To locate the biaxial strain in the (001) plane at which VCoSi (half-Heusler) attains a minimum direct gap of 0.67 eV within 0.02 eV, we performed PBEsol calculations in VASP at several settings. The setup permits computations at -3, -2, -1 and 0 %, and no further settings are included in the series.

Starting at 0 %, we obtain 1.00 eV. With the first run placed at the outermost setting and its result above the target, every remaining candidate lies on one side. The next step is -2 %, and it gives 0.79 eV. Drawing a straight line through the two most recent results, we estimate that the target is reached near -3.1 %. We therefore run at -3 %, the closest available setting, and obtain 0.68 eV. This lies within the tolerance around the target of 0.67 eV, so the search ends here after three runs.